At what biaxial strain in the (001) plane is the volume per atom of MnCdTe2 (Cm) equal to 31.339 Å³, within 0.070 Å³? We settle this with PBEsol calculations in VASP. Only the settings -2, -1, 0, +1 and +2 % can actually be computed here.

We start at +1 % and get 32.043 Å³. We are too high at the moment. Recall that stretching a crystal usually gives it more volume. Following that, we try 0 % next, which gives 31.713 Å³. From a linear estimate, the target should lie near −1.1 %. The closest setting available is −1 %, giving 31.380 Å³. This is within the tolerance, and no further runs are needed.